Which of 14 films with (110) faces comes to an electron affinity of 3.49 eV, within 0.10 eV, was determined through successive PBE0@PBE calculations in GPAW 26.7.0, one candidate per run. The underlying structures are those obtained from an earlier relaxation with PBEsol. The table below lists the candidates together with their band gap, taken from earlier calculations.

| candidate | crystal structure | film | band gap (eV) |
|---|---|---|---|
| ZnGeP2(110) | I-42d | 3.8 Å | 2.73 |
| SiC(110) | zinc blende | 4.6 Å, H-capped | 4.38 |
| InP(110) | zinc blende | 10.4 Å | 2.29 |
| GaInP2(110) | Pmn2_1 | 10.7 Å | 2.40 |
| In2TeS(110) | Pmn2_1 | 7.8 Å | 1.92 |
| Pb3SeS2(110) | I4/mmm | 11.9 Å | 2.17 |
| GaN(110) | zinc blende | 9.5 Å | 3.53 |
| PbTe(110) | rock salt | 13.6 Å | 1.80 |
| Cs2PtBr6(110) | Fm-3m | 15.0 Å | 3.10 |
| CsI(110) | CsCl type | 9.6 Å | 5.05 |
| Ta2O5(110) | Cmmm | 3.7 Å | 5.44 |
| MgSiN2(110) | I-42d | 9.8 Å | 4.67 |
| AlN(110) | rock salt | 17.2 Å | 3.19 |
| ZnSnP2(110) | I-42d | 6.0 Å | 1.31 |

Among films with (110) faces, a larger band gap has in earlier results mostly gone with a smaller electron affinity, which served as a guide in choosing the next candidate.

The initial candidate, Ta2O5(110), has a calculated electron affinity of 2.91 eV.

As the value is below the target, MgSiN2(110) is chosen next for its smaller band gap of 4.67 eV, and it gives 1.97 eV.

Against the general tendency, MgSiN2(110) lies further from the target, indicating that other factors besides the band gap play a part. Since the value falls short of the target, the next candidate is ZnGeP2(110), whose band gap is smaller at 2.73 eV. Its result is 3.79 eV.

A straight line through the last two results puts the target at a band gap of about 3.05 eV. Of the remaining candidates, Cs2PtBr6(110) comes closest with 3.10 eV, and it gives 4.51 eV.

The outcome for Cs2PtBr6(110) runs counter to the expected trend, so the band gap cannot be the sole guide. Since the value exceeds the target, the next candidate is SiC(110), whose band gap is larger at 4.38 eV. Its result is 1.86 eV.

Drawing a straight line through the last two points suggests a band gap of roughly 3.59 eV, and GaN(110), at 3.53 eV, is the closest candidate left. Its value is 3.52 eV.

After six runs, GaN(110) gives 3.52 eV, which satisfies the target.